**Volume per atom of In2Ni3Sb2 (Cm) as a function of biaxial strain in the (010) plane**

PBE calculations in the unnamed plane-wave code locate the biaxial strain in the (010) plane that gives In2Ni3Sb2 (Cm) a volume per atom of 19.0 Å³, within 0.1 Å³. The setup permits calculations at -1.5, 0, +1.5 and +3 % and at no other settings.

The search begins at 0 %, which gives 18.4 Å³.

The current result is too low, and stretching a crystal usually gives it more volume. The search therefore tries +1.5 % next and obtains 18.7 Å³.

A linear estimate from the last two results points to roughly +3.0 %, so the next run goes to +3 %, the closest available setting, and returns 19.0 Å³.

This lies within the tolerance around the target of 19.0 Å³, so the search stops after three runs.